The goal here is to find, among 14 crystals of four elements, one with a formation energy of −3.2039 eV/atom, within 0.1000 eV/atom. Candidates were calculated one after another with MACE-MPA-0+D3(BJ) in MACE. For each candidate the mean atomic mass is already known. It is listed here.

```
candidate   structure  mean atomic mass (u)
ScAlInN3         P3m1                 38.13
ScPb2BiO6        Pmm2                 76.43
Si2SnCO8         P3m1                 26.24
In3Sb3SeS8         Cm                 69.68
Sr2CaZr2O7       I4mm                 42.48
CdCu2GeTe4        I-4                102.82
LaSc3B4O12        R32                 25.45
AgBiH4O4         P2/m                 38.49
Mg3Zn3SeO5        R32                 35.67
KScTi2O6        I-42m                 27.58
MgZnCdO3       Cmc2_1                 41.68
Al2GaInO6       P-6m2                 33.45
GaIn2BiO6          R3                 60.43
HfTiSn2O8        Imm2                 49.31
```

Earlier data on crystals of four elements point the way here. Those with a higher mean atomic mass mostly show a higher formation energy. Starting with GaIn2BiO6, the calculated formation energy is −1.7483 eV/atom. Too high, so we looked for a lower mean atomic mass. The choice is KScTi2O6, whose mean atomic mass is 27.58 u, and the result is −3.0785 eV/atom. Since the value is too high, the next candidate should have a lower mean atomic mass. That is LaSc3B4O12, at 25.45 u, and it yields −3.2617 eV/atom. That matches the target of −3.2039 eV/atom, and the search ends with this crystal.